At which biaxial strain in the (100) plane does the minimum direct gap of HfPtS4 (P2/m) come to 0.88 eV, within 0.01 eV? This was determined from optB88-vdW calculations in CP2K 2026.2. Only the settings -3.6, -2.4, -1.2 and 0 % are accessible in the present set of runs.

Starting from 0 %, we obtain 0.96 eV. −1.2 % was tried next, because the first run, made at the end of the range of settings, gave a value that was too high and left candidates on one side only. It gave 0.92 eV. At −2.4 %, the setting closest to the linear estimate of −2.4 %, the result is 0.88 eV. This lies within the tolerance, and the search for 0.88 eV ended after three runs.